## Tuning the minimum direct gap of GaIn3Se3S (P3m1) by biaxial strain in the (0001) plane

We seek the biaxial strain in the (0001) plane for which the minimum direct gap of GaIn3Se3S (P3m1) equals 1.360 eV within 0.030 eV. The calculations are done with G0W0@PBEsol using VASP. Before these calculations, all structures had been relaxed with PBE+D3(BJ). Runs were possible only at the settings -1.6, -0.8, 0 and +0.8 %.

A first calculation at 0 % returns 0.963 eV.

The result is below the target. With only one point, the direction is unknown. A run at −0.8 % gives 1.168 eV.

A linear estimate from the last two points puts the target near −1.55 %. We run at −1.6 %, the closest setting available. The result is 1.357 eV.

The result is within the tolerance. No further runs are needed.